Target for SnP (I4mm): a volume per atom of 22.633 Å³, within 0.050 Å³. I vary the biaxial strain in the (001) plane and calculate each setting with PBE in VASP 6.6.1. Runs are possible at -3, -2, -1 and 0 % only, so I have to work with those points.

Run 1, at 0 %, gives 22.727 Å³. The value so far is too high. Since stretching a crystal usually gives it more volume, I moved to −2 %, which gives 22.192 Å³. The results at −2 % and 0 % bracket the target. I try −1 %, in between, and get 22.475 Å³. Between −1 % and 0 % there is no further setting to try. Their results bracket 22.633 Å³, but neither falls within the tolerance. I note 0 % as the closest, with 22.727 Å³, and a linear estimate of about −0.4 % for where 22.633 Å³ would be reached.